It is to be determined at which shear strain between [11-20] and [0001] the band gap of HfSe2 (CdI2 type) reaches 0.245 eV, within 0.004 eV. This is answered by calculations with PBE+D3(BJ) in VASP. Calculations can be performed only at 0, +1.5, +3 and +4.5 %.

Starting at 0 %, the first result is 0.267 eV. The first run was made at the extreme setting of the range, and the value obtained there was too high. Only settings on one side remain, so +3 % is run next. It gives 0.216 eV. A linear estimate places the target at about +1.3 %. Since +1.5 % is the nearest setting available, the next run is made there, with a result of 0.247 eV. This result is accepted as within the tolerance, and the search is concluded.

The runs described in this section are collected below in the sequence in which they were made.

```
strain (%)  band gap (eV)
0                   0.267
3                   0.216
1.5                 0.247
```